Search over share of O replaced by N for a target lattice parameter c in NbVO5 (Cc)

We want to know the share of O replaced by N at which NbVO5 (Cc) has a lattice parameter c of 5.491 Å, to within 0.001 Å. The runs below were done with PBEsol in the unnamed code. Results can be looked up for the settings 0, 3.33, 5 and 10 %, but not for any intermediate setting.

Starting at 5 %, we obtain 5.484 Å.

This value is too low. With only one run we cannot tell in which direction to move, so we try 3.33 % next and get 5.486 Å.

That moved in the right direction but fell short, so we go on to 0 % and get 5.491 Å.

This meets the target within the tolerance. In total the search took three runs.